Which of 11 sheets that contain zirconium reaches an ionisation energy of 6.09 eV, within 0.03 eV? PBE calculations in SIESTA 5.4.2 test one candidate at a time. Before these calculations, the crystal structures had been relaxed with PBEsol. The band gap of every candidate is known from earlier calculations and listed below.

```
candidate    band gap (eV)
Zr3TeS5              0.683
ZrHf2Se6             0.473
Zr3PtSe8             0.280
ZrS2                 1.064
ZrPt3Se8             0.548
ZrPtSe4              0.153
Zr2Hf4Se7S5          0.681
ZrHf2S6              1.102
Zr2Hf4Se11S          0.498
ZrSe2                0.446
ZrHf2SeS5            0.981
```

The choice is guided by earlier results for sheets that contain zirconium: a larger band gap has mostly come with a higher ionisation energy.

First candidate: Zr3TeS5, with an ionisation energy of 5.82 eV. Since the result falls short of the target, the next candidate is chosen with a larger band gap. This is ZrHf2SeS5, with a band gap of 0.981 eV, and its calculation yields 6.08 eV. The result meets the target of 6.09 eV, which ends the search with this crystal.